This search covers 10 crystals of three elements. The goal is a band gap of 2.2 eV within 0.2 eV, and candidates are calculated one after another using G0W0@PBEsol in VASP. Structural relaxation was done separately, with PBE, ahead of the calculations reported here.

For each candidate the mean atomic mass is known in advance. The values are as follows.

\begin{tabular}{lr}
\hline
candidate & mean atomic mass (u) \\
\hline
Ti2SnO6 (C222) & 34.5 \\
AlIn3P4 (Amm2) & 61.9 \\
ScCuS2 (P3m1) & 43.2 \\
NaBeAs (half-Heusler) & 35.6 \\
Si5SnC6 (R3) & 27.6 \\
NaLi3H4 (Pm-3m) & 6.0 \\
GaIn3S6 (R3) & 60.7 \\
Zn2TeSe (P3m1) & 84.3 \\
GaInP2 (R3m) & 61.6 \\
AlInS3 (R3c) & 47.6 \\
\hline
\end{tabular}

In earlier results for crystals of three elements, candidates with a higher mean atomic mass mostly showed a smaller band gap. That trend guides the selection here.

We start with AlIn3P4. It gives 1.5 eV. To bring the value up toward the target, we try a lower mean atomic mass. AlInS3, at 47.6 u, gives 2.2 eV. This crystal falls within the tolerance of the target, so the search ends with it.